The aim is to identify the thickness of a film with (110) faces for which the ionisation energy of GaAs (zinc blende) equals 5.199 eV to within 0.010 eV. This is addressed by calculations with Quantum ESPRESSO at the PBE level. The crystal structures were relaxed beforehand with PBEsol. Runs are possible at 4, 6, 8 and 10 Å only, and no other settings were considered.

The initial run is performed at 8 Å and gives 4.944 eV.

A second run is required because the first value lies below the target and a single point does not indicate the direction. At 10 Å, 4.902 eV is obtained.

The direction of the last step proved wrong. A calculation at 4 Å, on the other side, gives 5.193 eV.

The search ends at 4 Å, which gives 5.193 eV and thus meets the target after three runs.